Using r2SCAN in VASP, we search for the biaxial strain in the (0001) plane at which the volume per atom of K2BaMgP2O8 (P-3m1) equals 12.821 Å³ to within 0.020 Å³. We should keep in mind that runs are possible only at -1.5, -1, -0.5 and 0 %.

Starting at −1 %, we obtain 12.937 Å³.

We know that stretching a crystal usually gives it more volume. With the current value too high, this points us toward −1.5 %, and the run there gives 12.834 Å³.

The result therefore lies close enough to the target of 12.821 Å³, and we stop after two runs.